**The mean nearest-neighbour distance of crystals that contain silicon: a search for a given value**

To find a crystal among 13 crystals that contain silicon with a mean nearest-neighbour distance of 1.9404 Å, within 0.0300 Å, the candidates were calculated one by one with SCAN, using VASP.

The mean atomic mass of each candidate was already known and is listed in the following table.

| candidate | mean atomic mass (u) |
|---|---|
| TiMoSi2 (P-6m2) | 50.00 |
| SiGeSn2O8 (Immm) | 38.84 |
| HfSi2 (Cmcm) | 78.22 |
| Si3Ge (R3m) | 39.22 |
| Si3SnO8 (Immm) | 27.58 |
| TiNbSi2 (P-6m2) | 49.24 |
| Si2Ge3Pb2C (Pmm2) | 87.56 |
| NiSi (P2_13) | 43.39 |
| SiGe3 (P-6m2) | 61.49 |
| VW2MoSi8 (Cmmm) | 61.60 |
| MoSiC2 (P6_3mc) | 37.01 |
| TiWSi2 (P-6m2) | 71.97 |
| ZrSi4GeN8 (F-43m) | 27.73 |

For crystals that contain silicon, a higher mean atomic mass had mostly coincided with a larger mean nearest-neighbour distance in earlier results, so candidates were selected with this in mind. For the first candidate, SiGe3, the calculation gave a mean nearest-neighbour distance of 2.4158 Å. This was too high, so a crystal with a lower mean atomic mass was tried next: ZrSi4GeN8, with a mean atomic mass of 27.73 u. It gave 1.8951 Å. This was too low, so a crystal with a higher mean atomic mass was tried next: MoSiC2, with a mean atomic mass of 37.01 u. It gave 1.9262 Å. It was thus the crystal the search had aimed at, and no further candidates were examined.